Which of the crystals of space group P4mm has the wanted formation energy

The aim is to find, among 11 crystals of space group P4mm, one with a formation energy of −0.56 eV/atom, within 0.03 eV/atom. Candidates are calculated one at a time with PBEsol in VASP 6.6.1. For the candidates, earlier calculations provide the mean nearest-neighbour distance listed here.

| candidate | mean nearest-neighbour distance (Å) |
|---|---|
| KBiO2 | 2.32 |
| Mg2Tl3As3 | 2.90 |
| CoNi3Pt2Si6 | 2.33 |
| BaPd2SbP | 2.68 |
| AlGaFePd | 2.50 |
| FeCoNiPt | 2.42 |
| CrSeO6 | 1.68 |
| CoAg | 2.57 |
| MnFe6PdPt2 | 2.52 |
| Ga4NiCu4Au | 2.52 |
| CsSc2AsC | 2.56 |

The choice is guided by earlier results for crystals of space group P4mm: those with a larger mean nearest-neighbour distance mostly have a higher formation energy.

First, MnFe6PdPt2 is calculated, giving −0.04 eV/atom. KBiO2 follows, as its mean nearest-neighbour distance of 2.32 Å is smaller and the last result was too high. The result is −1.23 eV/atom. The last two results, joined by a straight line, suggest a mean nearest-neighbour distance near 2.43 Å. Next is FeCoNiPt (2.42 Å), the closest remaining, with 0.02 eV/atom. A straight line through the last two results puts the target at a mean nearest-neighbour distance of about 2.37 Å. Of those left, CoNi3Pt2Si6 comes nearest (2.33 Å), and it gives −0.56 eV/atom. This matches the target of −0.56 eV/atom within the tolerance, and after four runs the crystal sought has been found.